At which share of Hf replaced by Ti does the lattice parameter a of HfSiC2 (R3m) reach 3.218 Å, within 0.006 Å? To answer this, we ran PET-MAD-S 1.6+D3(BJ) calculations in UPET. Runs exist for 0, 33.3, 66.7 and 100 % and for no other settings.

The search begins at 33.3 %, with a result of 3.262 Å. Too high so far. To see which way the value moves, we add a run at 100 %, which gives 3.175 Å. A linear estimate from the last two runs points to about 67 %. We use 66.7 %, the closest setting available, and get 3.220 Å. This lands within the tolerance around the target of 3.218 Å, so no further runs are needed.